To find the biaxial strain in the (001) plane at which ZrO2 (P4_2/nmc) has a volume per atom of 11.932 Å³ (within 0.030 Å³), I did a series of PET-OMat-S runs with UPET 0.3.1. The calculations can only be run at 0, +1, +2 and +3 %.

I started at 0 %, which gave 11.559 Å³. Because stretching a crystal usually gives it more volume, a value that is too low tells you which side of the range to search. I therefore went to +1 % and got 11.742 Å³. A linear estimate from the last two points puts the target at roughly +2.0 %, so the next run was at +2 %, the closest available setting, giving 11.933 Å³. That falls within the tolerance, so no further runs were needed.